The aim was to identify which of 16 crystals of space group C2/m that contain oxygen had a shear modulus of 59.6 GPa within 3.0 GPa. Candidates were calculated one after the other with r2SCAN in the unnamed plane-wave code.

Values of the formation energy from earlier calculations were available for all candidates and are given below.

| candidate | formation energy (eV/atom) |
|---|---|
| TiO2 | -3.3304 |
| NbO2 | -2.7473 |
| Sr4GeSnO8 | -2.6564 |
| Si3GeO8 | -2.5975 |
| Mg2ZnHg3O6 | -1.4459 |
| Li3Ag5O4 | -0.7821 |
| ScIn2Cu3O6 | -1.7331 |
| Sc2InCu3O6 | -2.1572 |
| CaMg2Hg3O6 | -1.7517 |
| BaMg2Hg3O6 | -1.6588 |
| Tl2CuAuO2 | -0.4503 |
| LaInCu2O4 | -1.8504 |
| InCu7O4 | -0.4938 |
| Rb2CuAuO2 | -0.9816 |
| GdGa3O6 | -2.4042 |
| ZnCdHgO3 | -1.0257 |

For crystals of space group C2/m that contain oxygen, earlier results indicated that the shear modulus was mostly lower when the formation energy was higher. The choice of candidates followed this trend.

The first candidate was Tl2CuAuO2, with a calculated shear modulus of 5.0 GPa. The result fell short of the target, so a candidate with a lower formation energy was calculated next. For Mg2ZnHg3O6, with -1.4459 eV/atom, the result was 26.4 GPa. A straight line through the last two results placed the target at a formation energy of about -2.9905 eV/atom. Of the remaining candidates, NbO2 came closest, with -2.7473 eV/atom, and gave 59.4 GPa. The search among crystals ended here, as this candidate matched the target within the tolerance.